Target: a refractive index of 2.66 for BaTi2PbO6 (Amm2), within 0.01. Setting: pressure. Method: PBEsol in VASP. Calculations are available only at 0, 5, 10 and 20 GPa.

Run one uses 0 GPa and gives 2.60. The search began at an end of the available settings. That result falls short of the target. The next candidate is 5 GPa, on the only side left. It yields 2.66. The tolerance is met, and the search ends here.